The task is to find the pressure that gives KTi2BiO6 (Fm-3m) a density of 6.32 g/cm³, to within 0.01 g/cm³. The density is calculated with r2SCAN in the unnamed code. Runs are possible at 0, 2, 4, 6 and 8 GPa and at no other setting.

Starting at 0 GPa, we obtain 6.20 g/cm³. At this stage the value is too low. Because pressure raises the density, the search moves to 2 GPa. The result is 6.26 g/cm³. The last two runs define a straight line. It meets the target at roughly 4.0 GPa, so the next run is at 4 GPa. The value is 6.32 g/cm³. This value is close enough to the target of 6.32 g/cm³. No further run is needed.

For reference, the next table records every run in this section. The rows follow the order in which the runs were made.

```
pressure (GPa),density (g/cm³)
0,6.20
2,6.26
4,6.32
```